A transverse speed of sound of 2.6 km/s, within 0.1 km/s, is to be found among 9 crystals that contain germanium. Calculations with PET-OMAD-S in UPET 0.3.1 are carried out for one candidate at a time. The table below lists the volume per atom of the candidates, as obtained in earlier calculations.

| candidate | structure | volume per atom (Å³) |
|---|---|---|
| K4Na4Si3GeAs8 | C2 | 26.98 |
| ZrSi2Ge3 | Cm | 20.05 |
| PtGe | zinc blende | 21.26 |
| SiGeSnN4 | Cc | 11.93 |
| Si5Ge3Sn2 | R3m | 23.21 |
| Zr4Ag4Si5Ge3 | I-42m | 16.90 |
| Pt6SiGeSn | P-6 | 15.59 |
| Si2GeC | P-4m2 | 14.98 |
| TiMoSi2Ge2 | C2 | 14.30 |

In earlier results for crystals that contain germanium, the transverse speed of sound mostly falls as the volume per atom rises, a larger volume per atom going with a lower transverse speed of sound. This trend guides the selection.

1. For the first candidate, K4Na4Si3GeAs8, the calculation gives 1.7 km/s.
2. A crystal with a smaller volume per atom is needed because the last value is too low. The choice falls on Si5Ge3Sn2 (volume per atom 23.21 Å³), which gives 2.6 km/s.

This crystal meets the target of 2.6 km/s within the tolerance and is thus the one that was sought. The search required two runs.